Adjusting biaxial strain in the (010) plane to set the volume per atom of Si6GeSn (Cm)

The aim was a volume per atom of 22.4 Å³ for Si6GeSn (Cm), with a tolerance of 0.1 Å³, reached by varying the biaxial strain in the (010) plane. All runs were done in UPET 0.3.1 at the PET-MAD-S 1.6 level. Runs were available for -0.8, 0, +0.8 and +1.6 %, and only for these.

A first run was made at 0 %. It gave 22.1 Å³. The value so far was too low. Because stretching a crystal usually gives it more volume, the next run used +0.8 %, which gave 22.4 Å³. This lay close enough to 22.4 Å³, and the search was ended after two runs.